Take 12 germanium-doped crystals. We're looking for a maximum gap near the Fermi level of 0.503 eV, to within 0.080 eV. We compute one candidate at a time, with PBEsol in VASP. We already know the distance to the site's neighbours of each candidate from earlier calculations. Here they are.

\begin{tabular}{lrrr}
\hline
candidate & crystal structure & defect & mean distance to neighbours (Å) \\
\hline
AlGaAsP & R3m & Ge-doped, cell of 28 atoms & 2.4278 \\
GaP & wurtzite & Ge-doped, cell of 36 atoms & 2.3804 \\
Al4InSb5 & R3m & Ge-doped, cell of 30 atoms & 2.4842 \\
Zn2SiSnO6 & P2\_1/c & Ge-doped, cell of 40 atoms & 1.8947 \\
NbFeSb & half-Heusler & Ge-doped, cell of 24 atoms & 2.5092 \\
Si2CN4 & Aea2 & Ge-doped, cell of 28 atoms & 1.6551 \\
LiBeAs & P4/nmm & Ge-doped, cell of 24 atoms & 2.3333 \\
Na3AsSe3 & R3c & Ge-doped, cell of 28 atoms & 2.4006 \\
Al2O3 & R-3c & Ge-doped, cell of 40 atoms & 2.0592 \\
Si3C5 & P-43m & Ge-doped, cell of 64 atoms & 1.9204 \\
Hg6Si2O7 & C2/m & Ge-doped, cell of 30 atoms & 1.7565 \\
AlGa3P4 & P-42m & Ge-doped, +2.4\% biaxial strain in the (001) plane, cell of 32 atoms & 2.4231 \\
\hline
\end{tabular}

We look at earlier results for germanium-doped crystals. Those with a larger distance to the site's neighbours mostly show a smaller maximum gap near the Fermi level. So we choose with that in mind.

The first run is Ge-doped GaP, and it gives 0.759 eV.

That's above the target. We go for a larger distance to the site's neighbours: Ge-doped Al4InSb5, with 2.4842 Å. Result: 0.865 eV.

That's the wrong way for Ge-doped Al4InSb5, even though the rule of thumb said otherwise. So the distance to the site's neighbours isn't everything. The search goes on. To bring the value down, a crystal with a larger distance to the site's neighbours is chosen: Ge-doped NbFeSb, at 2.5092 Å. It gives 0.496 eV.

That is within the tolerance of the target. So we have found it, after three runs.